Sought is the biaxial strain in the (001) plane at which CdS (zinc blende) has a phonon-limited hole mobility at 300 K in the strained plane of 40.5 cm²/(V s), within 0.7 cm²/(V s). Calculations with PBEsol in Quantum ESPRESSO 7.5 are used. Mobilities combine HSE06 bands (VASP) with GGA electron–phonon couplings (Quantum ESPRESSO). Only -3.6, -2.4, -1.2 and 0 % are supported as settings for new runs.

A first run is made at 0 %, giving 29.2 cm²/(V s).
A result below the target was obtained at the very first setting, which lay at one end of the range. Only one direction was therefore left open, and -2.4 % was run next, giving 40.8 cm²/(V s).
With this, 40.5 cm²/(V s) is matched within the tolerance after two runs, and the search is closed.